## Which value of the biaxial strain in the (001) plane gives MgGa2GeN4 (I-4) the required band gap

We want the biaxial strain in the (001) plane that brings the band gap of MgGa2GeN4 (I-4) to 3.375 eV, with a tolerance of 0.010 eV. To find it, we run calculations with GLLB-SC in GPAW at several settings. Before these calculations, the crystal structures had been relaxed with PBEsol. For this exercise, a calculation can be done at -0.75, 0, +0.75 and +1.5 %, but not in between or beyond these values.

Run one is at 0 % and yields 3.454 eV.
The value is above the target, but a single run does not show the direction. A second run at +1.5 % gives 3.353 eV.
The results at 0 % and +1.5 % lie on either side of the target. A run at +0.75 %, between them, gives 3.402 eV.
The target of 3.375 eV lies between the results for +0.75 % and +1.5 %, which are neighbours among the available settings, but neither result is within the tolerance. The closest is +1.5 %, with 3.353 eV. A straight line between the two results would reach the target at about +1.16 %.